To find which of 11 crystals of space group Amm2 came to a maximum zone-centre phonon frequency without LO shift of 573 cm⁻¹, within 20 cm⁻¹, candidates were calculated singly in UPET 0.3.1 with PET-OMAD-S.

The mean nearest-neighbour distance of each candidate, known from earlier calculations, was as follows.

| candidate | mean nearest-neighbour distance (Å) |
|---|---|
| YSc3In2N6 | 2.23 |
| PdPtSi | 2.44 |
| Ca2GaPb | 3.02 |
| La2SiGe | 2.85 |
| Al4AsP3 | 2.38 |
| TiNbCu4 | 2.57 |
| Ti2VPd3Ge3 | 2.52 |
| Mo6BC3 | 2.25 |
| Nb2Ru3MoSi3 | 2.47 |
| LiB2C4 | 1.60 |
| Nb5MoN6 | 2.18 |

Among crystals of space group Amm2, a larger mean nearest-neighbour distance had mostly gone with a lower maximum zone-centre phonon frequency without LO shift in earlier results. The choice was guided by this. For the first candidate, Nb5MoN6, the result was 656 cm⁻¹. To bring the value down, Mo6BC3 was calculated next, its mean nearest-neighbour distance being 2.25 Å and thus larger. The result was 575 cm⁻¹. This crystal matched the target of 573 cm⁻¹, and the search was ended after two runs.